This search identifies, among 15 crystals of two elements, a crystal whose longitudinal speed of sound equals 5.23 km/s within 0.20 km/s, calculating one candidate at a time (r2SCAN, GPAW 26.7.0). Already known for all candidates is the mean atomic mass, shown below.

| candidate | mean atomic mass (u) |
|---|---|
| SiSn (P-6m2) | 73 |
| Si3Ge5 (P-43m) | 56 |
| LiBr (wurtzite) | 43 |
| CsBr (rock salt) | 106 |
| Au3Pd (Cu3Au type) | 174 |
| HfSe2 (Pca2_1) | 112 |
| NiSi2 (fluorite) | 38 |
| SrPd2 (cubic Laves) | 100 |
| AlP (wurtzite) | 29 |
| TaC (NiAs type) | 96 |
| AlN (P6_3/mmc) | 20 |
| YZn (CsCl type) | 77 |
| NbCu (P4/mmm) | 78 |
| SiGe (Pmm2) | 50 |
| Mg3Sb (Cu3Au type) | 49 |

Among crystals of two elements, a higher mean atomic mass has mostly gone with a lower longitudinal speed of sound in earlier results, and this guides the search.

We start with SiGe, whose longitudinal speed of sound comes out as 6.56 km/s. Too high. A higher mean atomic mass is needed, so SiSn (mean atomic mass 73 u) is calculated, giving 5.14 km/s. This crystal meets the target of 5.23 km/s, ending the search after two runs.